## Finding a target volume per atom among crystals that contain germanium

This section records a search among 13 crystals that contain germanium for one with a volume per atom of 18.62 Å³, within 0.50 Å³. Each candidate was calculated in turn with LDA in GPAW.

The table below gives the known mean atomic mass of every candidate.

```
candidate	mean atomic mass (u)
LaGe2 (P6/mmm)	94.7
GeSnTe2 (Cm)	111.6
GeC (P6_3mc)	42.3
Si4Ge3Sn2C3 (P3m1)	50.3
Ni2SiGe (P2_1/m)	54.5
YTaSiGeO8 (I-4m2)	41.5
GeO2 (fluorite)	34.9
Hf2GeN4 (R3m)	69.4
TiVGe2 (P-6m2)	61.0
GePb6C5 (P3m1)	114.7
SrPd2Ge2 (I4/mmm)	89.1
Si3Ge (P-3m1)	39.2
InCuGe (half-Heusler)	83.7
```

Among crystals that contain germanium, earlier results show that those with a higher mean atomic mass mostly have a larger volume per atom. I used this to guide the choice. For the first candidate, GeSnTe2, the volume per atom is 27.61 Å³. Since the result is too high, the next candidate has a lower mean atomic mass. I chose Hf2GeN4 (69.4 u), which gives 11.92 Å³. A straight line through the last two results puts the target at a mean atomic mass of about 87.4 u. Of the remaining candidates, SrPd2Ge2 comes closest (89.1 u), and it gives 18.90 Å³. This is the crystal sought, with a value that matches 18.62 Å³ within the tolerance.